The goal is a density of 5.71 g/cm³ for ScGa2InO6 (P3m1), within 0.01 g/cm³. We vary the biaxial strain in the (0001) plane and calculate each setting with PBEsol in VASP 6.6.1. The workflow accepts only -0.5, 0, +0.5 and +1 % as settings, so the answer has to come from this list.

At 0 %, the first calculation yields 5.67 g/cm³.

The current value is too low. Physics tells us that stretching a crystal usually lowers its density. On that basis we pick -0.5 % next and get 5.71 g/cm³.

That is within the tolerance, so no further runs are needed.